Finding the share of N replaced by C at which Nb2N (P-31m) reaches a target formation energy

I search for the share of N replaced by C that brings the formation energy of Nb2N (P-31m) to −0.8921 eV/atom ± 0.0200 eV/atom, calculating with PBE in VASP 6.6.1. I can run calculations only at the following settings: 0, 33.3, 66.7 and 100 %.

My first run is at 33.3 %. It gives −0.7836 eV/atom. Too high so far. I probe 66.7 % to see which way the value moves, and obtain −0.6467 eV/atom. The linear estimate from the last two runs is about 7 %. I run the closest setting, 0 %, and get −0.8890 eV/atom. It matches the target of −0.8921 eV/atom within the tolerance. Search complete.